Which of 11 crystals of space group P-6m2 has a maximum zone-centre phonon frequency without LO shift of 545 cm⁻¹, within 20 cm⁻¹? The maximum zone-centre phonon frequency without LO shift is calculated with PBEsol in SIESTA 5.4.2, one candidate at a time. Values of volume per atom, known from earlier calculations, are as follows for each candidate.

\begin{tabular}{lr}
\hline
candidate & volume per atom (Å³) \\
\hline
Ga2CO & 11.8 \\
TiNbN2 & 10.2 \\
Sc2AlGaO6 & 10.7 \\
HfMoN2 & 10.8 \\
CaLiAs & 21.0 \\
MgZnO2 & 11.3 \\
Sc2InCuO4 & 13.4 \\
NbRuGe & 15.2 \\
TaRuGe & 15.2 \\
ZrMoN2 & 10.8 \\
LuTaS2 & 20.2 \\
\hline
\end{tabular}

For crystals of space group P-6m2, earlier results suggest that a larger volume per atom usually comes with a lower maximum zone-centre phonon frequency without LO shift, so the choice follows that trend.

The calculation for TaRuGe, the first candidate, gives a maximum zone-centre phonon frequency without LO shift of 282 cm⁻¹. Since the value falls short of the target, we turn to a crystal with a smaller volume per atom, TiNbN2 (10.2 Å³). Its result is 639 cm⁻¹. Joining the last two results by a straight line gives a volume per atom of about 11.5 Å³ for the target. Among those left, MgZnO2 is closest, at 11.3 Å³, and it gives 517 cm⁻¹. The last value is too low. Choosing a smaller volume per atom leads to Sc2AlGaO6, with a volume per atom of 10.7 Å³, which gives 751 cm⁻¹. The result is above the target. The next candidate should have a larger volume per atom, and HfMoN2 (volume per atom 10.8 Å³) gives 555 cm⁻¹. Its result lies within the tolerance, so this is the crystal that was looked for.